Finding a suitable density of states near the Fermi level among crystals of space group P3m1 that contain platinum

One by one, 13 crystals of space group P3m1 that contain platinum are calculated with WC in FLEUR, with the goal of finding a density of states near the Fermi level of 0.337 states/eV per atom within 0.030 states/eV per atom. Structural relaxation had been carried out beforehand with PBEsol, and these structures were used without change. The following table gives the mean atomic mass, already available for all candidates.

| candidate | mean atomic mass (u) |
|---|---|
| CoNiPt | 104 |
| Fe3CoPt2 | 103 |
| AlIn5Pt3 | 132 |
| Al2CuPt | 78 |
| Al3NiPtRh | 73 |
| AlCuPt | 95 |
| CoNiPt2 | 127 |
| FeCoPt | 103 |
| Al3CuPt | 68 |
| CoCuPt | 106 |
| Pt2RhIr | 171 |
| CoPdPt | 120 |
| AlCoPt | 94 |

For crystals of space group P3m1 that contain platinum, earlier results indicate that the density of states near the Fermi level is mostly higher where the mean atomic mass is higher. This relation helps in choosing which candidate to try.

1. The first candidate is Al3CuPt, and its density of states near the Fermi level comes out as 0.201 states/eV per atom.
2. Since the value is too low, we move to a crystal with a higher mean atomic mass, namely Al2CuPt at 78 u. Its result is 0.350 states/eV per atom.

The search thus ends with this crystal, which matches the target of 0.337 states/eV per atom within the tolerance. In total it took two runs.